This page tracks a search for the biaxial strain in the (0001) plane that brings the mean nearest-neighbour distance of Si (P6_3/mmc) to 2.354 Å within 0.004 Å, with each run done in Quantum ESPRESSO 7.5 at the PBEsol level. Because runs can only be done at 0, +1.2, +2.4 and +3.6 %, the question has to be settled at one of these settings.

A first run at 0 % comes out at 2.347 Å. Our current value is too low. Physics points the way here: stretching a crystal usually moves its atoms apart. Following that, we moved to +2.4 % and obtained 2.372 Å.

The linear estimate from the last two runs is about +0.7 %. The closest setting we can use is +1.2 %, which yields 2.366 Å. No available setting gives a result within the tolerance. The target, 2.354 Å, falls between what 0 % and +1.2 % produce, and these two are neighbours in the range. Of them, 0 % comes closest at 2.347 Å. Interpolating linearly between the two results puts the target at roughly +0.4 %.